To find out at which biaxial strain in its plane the minimum direct gap of GeS2 (single layer) equals 1.43 eV within 0.01 eV, a series of PBEsol runs was made in FLEUR MaX-R8.1. For the structures, we relied on a prior relaxation with PBE. The available runs cover -0.8, 0, +0.8 and +1.6 %, and nothing in between or beyond.

A first calculation at +0.8 % comes out at 1.48 eV.

This is too high. A single run can't tell us which way to move, so the next run is at 0 %, giving 1.53 eV.

From the last two runs, a linear estimate gives roughly +1.60 %. The next run is at +1.6 %, the nearest available, and gives 1.43 eV.

It is within the tolerance, so the search is done after three runs.